This record addresses the following question: which of 9 crystals of three elements has a transverse speed of sound of 1.56 km/s, within 0.06 km/s? The transverse speed of sound is calculated for one candidate at a time with SevenNet-0 in SevenNet 0.13.0.

Values of mean nearest-neighbour distance from earlier calculations are available for all candidates and are shown here.

```
candidate,structure,mean nearest-neighbour distance (Å)
HfGeO4,Pc,1.885
ZnCd3S4,P-43m,2.455
TiSnS4,Imma,2.473
TaNbO4,Pmn2_1,2.004
NiCu5Sn2,Pmm2,2.623
Co2CuAg,P-6m2,2.567
Co4Rh3Ru5,C2,2.574
Zr3GeO8,R-3m,2.133
ScHfB4,Immm,2.046
```

For crystals of three elements, earlier results indicate that mean nearest-neighbour distance and transverse speed of sound mostly move in opposite directions. Candidates with a larger mean nearest-neighbour distance are therefore expected to have a lower transverse speed of sound.

TiSnS4 is taken first. Its transverse speed of sound comes out as 2.18 km/s. To bring the result down, a crystal with a larger mean nearest-neighbour distance is chosen, namely NiCu5Sn2 at 2.623 Å, and it yields 1.59 km/s. With this result the target of 1.56 km/s is met within the tolerance, and this crystal is therefore the answer.